### Density of AlIn5As6 (P3m1) as a function of biaxial strain in the (0001) plane

Calculations with LDA, carried out in VASP, are used to find the biaxial strain in the (0001) plane that brings the density of AlIn5As6 (P3m1) to 5.57 g/cm³, within 0.01 g/cm³. Runs exist for -2.25, -1.5, -0.75 and 0 % only.

At 0 %, the starting point, the result is 5.46 g/cm³.

At this point the value is too low. From physics, stretching a crystal usually lowers its density, so -1.5 % comes next, with a result of 5.57 g/cm³. With 5.57 g/cm³ at -1.5 %, the 5.57 g/cm³ target is reached after two runs.